**Setting the mean nearest-neighbour distance of GeBi4Te7 (P-3m1) with the shear strain between [1-100] and [0001]: a worked example**

Here is our question. At which shear strain between [1-100] and [0001] does the mean nearest-neighbour distance of GeBi4Te7 (P-3m1) reach 3.077 Å, within 0.003 Å? We answer it with rev-vdW-DF2 calculations in VASP. Keep in mind that only a few settings are available. They are 0, +2.25, +4.5 and +6.75 %.

First we try 0 %. We obtain 3.083 Å. The first run sat at one end of the range of settings, and its result came out too high. That leaves settings on one side only. The next run, at +2.25 %, gives 3.069 Å. The search ends without a match. The target is 3.077 Å. It lies between the results for 0 % and +2.25 %, which are neighbouring settings. Neither result is within the tolerance. 0 % comes closest, with 3.083 Å. By linear interpolation, the target would be reached at about +1.0 %.